# Finding the strain along [1-100] under uniaxial stress that gives W4Te3Se5 (P3m1) a chosen volume per atom

I want to find the strain along [1-100] under uniaxial stress at which W4Te3Se5 (P3m1) has a volume per atom of 21.10 Å³, within 0.01 Å³. For this I use PBE+D3(BJ) in GPAW 26.7.0. For this question I work with the settings -1.5, -1, -0.5 and 0 % only, because those are the ones at which a run can be done.

My first calculation is at −1 %. It gives 21.18 Å³. I have a value that is too high. Because stretching a crystal usually gives it more volume, the next setting to try is −1.5 %, and it yields 21.11 Å³. This is close enough to the target of 21.10 Å³, and the search ends after two runs.